**Dependence of the lattice parameter c of SiSn (C2/m) on share of Sn replaced by Ge**

Calculations with PBEsol in VASP 6.6.1 were used to establish at which share of Sn replaced by Ge the lattice parameter c of SiSn (C2/m) comes to 13.0101 Å, with a tolerance of 0.0500 Å. Runs can be carried out at 0, 25, 50, 75 and 100 % and at no other settings.

At 25 %, the first calculation yielded 13.7871 Å. As the result lies above the target and the trend is not yet known, a second point was calculated at 50 %, with the result 13.5009 Å.

From a straight line through the last two points, the target is expected at approximately 93 %, so the nearest available setting, 100 %, was used next, giving 12.9808 Å. The required value of 13.0101 Å is reproduced within the tolerance. No further settings were tried.